Selection among crystals that contain tin by mean nearest-neighbour distance

The search covers 14 crystals that contain tin. Target: a mean nearest-neighbour distance of 2.0676 Å, tolerance 0.0400 Å. Each candidate is calculated separately with SevenNet-0 in SevenNet.

The table below gives the mean atomic mass of every candidate, which is known beforehand.

| candidate | structure | mean atomic mass (u) |
|---|---|---|
| Ba3RuSn2O9 | P-3m1 | 59.63 |
| SnF2 | P4_12_12 | 52.24 |
| Cu3Sn | P6_3/mmc | 77.34 |
| CaZrIn3Sn3 | P4mm | 103.99 |
| CaTa2SnO7 | Imma | 57.52 |
| SiSn | rock salt | 73.40 |
| Cu2ZnSnS4 | I-4 | 54.93 |
| Au5PdSn6 | P-3m1 | 150.29 |
| NbSnPb2O6 | Pmm2 | 72.20 |
| HfSi2SnO8 | C2 | 40.11 |
| BaGaSn4 | P3m1 | 113.65 |
| Sn2Sb2O7 | Fd-3m | 53.90 |
| BaSnO2 | R3m | 72.01 |
| GeSn | P-3m1 | 95.67 |

Guide for crystals that contain tin: a higher mean atomic mass mostly means a larger mean nearest-neighbour distance, according to earlier results. HfSi2SnO8 is calculated first. Its mean nearest-neighbour distance is 1.6846 Å. The last value is too low. Moving to a higher mean atomic mass, the next candidate is NbSnPb2O6, with 72.20 u. It gives 2.0640 Å. This is the crystal sought, and the search ends.